This search goes through 12 crystals that contain gallium to find one whose formation energy is −0.40 eV/atom, within 0.05 eV/atom. Candidates are run one at a time with PBEsol in VASP 6.6.1.

We start from the mean nearest-neighbour distance of the candidates, taken from earlier calculations and collected in the table below.

```
candidate	mean nearest-neighbour distance (Å)
Ga3SbN4 (P-43m)	2.016
Y3Ga4N7 (C2/m)	2.113
Mn3Ga2Co6Si (P-3m1)	2.393
Al3GaSb2As2 (P-4m2)	2.541
AlGaInBiSb4 (Aem2)	2.741
ScAl4Ga2InO12 (P1)	1.845
Ga2In6Te6SeS (P1)	2.879
GaIn3Sb4 (Pmm2)	2.739
Al3Ga2InAs6 (Cm)	2.464
AlGaInAs3 (P3m1)	2.497
GaCuSn2O6 (Pmm2)	2.024
Ga5AsP4 (I-4)	2.362
```

For crystals that contain gallium, earlier results suggest that the formation energy is mostly higher when the mean nearest-neighbour distance is larger. The choice of candidates follows this trend.

First up is ScAl4Ga2InO12, with a result of −2.67 eV/atom. That is too low, so the next candidate has a larger mean nearest-neighbour distance: Ga2In6Te6SeS, with 2.879 Å. It gives −0.29 eV/atom. From a straight line through the last two points, the target should lie near a mean nearest-neighbour distance of 2.831 Å. Among the remaining candidates, AlGaInBiSb4 (2.741 Å) is closest, and it yields 0.06 eV/atom. With AlGaInBiSb4, the value moved away from the target instead of toward it. The mean nearest-neighbour distance alone does not decide the outcome, and we continue. Since the value is too high, we pick AlGaInAs3, whose mean nearest-neighbour distance is smaller at 2.497 Å. The calculation gives −0.28 eV/atom. A linear estimate based on the last two results points to a mean nearest-neighbour distance of about 2.411 Å. The nearest candidate still available is Mn3Ga2Co6Si, with 2.393 Å. It gives −0.34 eV/atom. Fitting a straight line to the last two results places the target at a mean nearest-neighbour distance of about 2.289 Å. Ga5AsP4, at 2.362 Å, is the closest of those left, and its result is −0.39 eV/atom. This is the crystal the search was looking for.